### Identifying a crystal of suitable bulk modulus among crystals of space group Pm-3m

The search covers 9 crystals of space group Pm-3m and seeks a bulk modulus of 178 GPa, within 5 GPa. The bulk modulus of each candidate is calculated separately with PBEsol in VASP. The table below lists the mean nearest-neighbour distance of every candidate, taken from earlier calculations.

| candidate | mean nearest-neighbour distance (Å) |
|---|---|
| SrPb3F8 | 2.519 |
| Li8SeO3 | 2.127 |
| Sc4SN3 | 2.332 |
| La4Sb3P | 3.172 |
| Nb3WC4 | 2.210 |
| Y4Sb3P | 3.003 |
| Sc4Sb3P | 2.844 |
| BaB6 | 1.940 |
| Mg8GePb3 | 2.857 |

Within crystals of space group Pm-3m, earlier results link a larger mean nearest-neighbour distance to a smaller value of bulk modulus in most cases. The candidates are chosen accordingly.

The first candidate is Mg8GePb3, with a bulk modulus of 42 GPa.

The result lies below the target. The search therefore moves to Sc4SN3, whose mean nearest-neighbour distance is smaller at 2.332 Å, and obtains 175 GPa.

This crystal matches the target 178 GPa, so the search stops here after two runs.